Among 16 crystals that contain hafnium, one is sought whose longitudinal speed of sound equals 5.3 km/s to within 0.1 km/s. Candidates are calculated one by one with PBE in VASP 6.6.1.

The volume per atom of each candidate is known from earlier calculations and is listed below.

| candidate | structure | volume per atom (Å³) |
|---|---|---|
| HfPbO3 | cubic perovskite | 14.3 |
| HfGe2SnO8 | C222 | 12.6 |
| HfMoN2 | P-3m1 | 11.0 |
| Hf2CdAg | P4mm | 20.9 |
| SrHf2SnO6 | P4/mmm | 14.2 |
| Li2HfWO6 | R3 | 10.9 |
| Ba2ZrHfO6 | P4/mmm | 15.0 |
| Li2HfN2 | P-3m1 | 10.0 |
| HfWMo2N4 | P2/m | 10.5 |
| SrHfSb2Te2 | P4mm | 28.9 |
| HfTa3C4 | Pm-3m | 11.5 |
| HfNbN2 | P4/mmm | 11.2 |
| SrHfO3 | cubic perovskite | 14.2 |
| Hf2In2O7 | C2/m | 15.5 |
| Zr3HfN4 | Pm-3m | 12.0 |
| Hf2TiC3 | I4/mmm | 11.8 |

Earlier results for crystals that contain hafnium show that those with a larger volume per atom mostly have a lower longitudinal speed of sound. This guides the choice.

1. The search starts with SrHfO3, which gives 6.3 km/s.
2. The value lies above the target. Next comes Hf2CdAg, which has a larger volume per atom, namely 20.9 Å³, and gives 3.7 km/s.
3. A straight line through the last two results puts the target at a volume per atom of about 16.8 Å³. Of the remaining candidates, Hf2In2O7 is nearest, with 15.5 Å³. It gives 4.6 km/s.
4. To raise the value, a candidate with a smaller volume per atom is taken: HfPbO3, at 14.3 Å³. The result is 5.3 km/s.

The result matches the target of 5.3 km/s within the tolerance. This crystal is the one looked for.